This search looked for a crystal among 13 crystals that contain vanadium whose formation energy came to -0.209 eV/atom within 0.040 eV/atom, calculating each candidate in turn with BEEF-vdW in VASP.

Earlier calculations had already given the mean nearest-neighbour distance of every candidate. These values were as follows.

```
candidate  structure  mean nearest-neighbour distance (Å)
VPt2            Immm                               2.7104
VMoSi4          Cmme                               2.5665
VCu2            Immm                               2.4876
VIr4W3          Imm2                               2.6542
VMo        CsCl type                               2.6633
VMoGe4          Cmme                               2.6763
VW         CsCl type                               2.6717
VMoSi2Ge2       Aem2                               2.6139
TaV3C4         Pm-3m                               2.1319
Ta3VC4         Pm-3m                               2.2098
VP2             C2/m                               2.3739
TaV3O10           P1                               1.7519
HfV3N4        I4/mmm                               2.0983
```

Since earlier results for crystals that contain vanadium had mostly paired a larger mean nearest-neighbour distance with a higher formation energy, this relation was used to pick the next candidate.

The first candidate, VP2, gave a formation energy of -0.588 eV/atom. A result that low called for a larger mean nearest-neighbour distance. The next candidate, VMoSi4, with a mean nearest-neighbour distance of 2.5665 Å, gave -0.435 eV/atom. Since the value was below the target, the search moved to a larger mean nearest-neighbour distance with VW, at 2.6717 Å, which gave -0.070 eV/atom. A linear estimate from the last two results placed the target near a mean nearest-neighbour distance of 2.6316 Å. The closest remaining candidate was VMoSi2Ge2, at 2.6139 Å, which gave -0.227 eV/atom. The result matched the target of -0.209 eV/atom within the tolerance, so this crystal was the one sought.